This search determines the strain along [110] under uniaxial stress that brings the minimum direct gap of SiGe (zinc blende) to 1.274 eV (tolerance 0.010 eV). Each run is a WC calculation in GPAW. Runs are available only at 0, +0.75, +1.5 and +2.25 %.

The search starts at +1.5 %, where the value is 1.372 eV. Too high, but one run gives no direction. A second run at +2.25 % yields 1.275 eV. This is within the tolerance, and the search ends.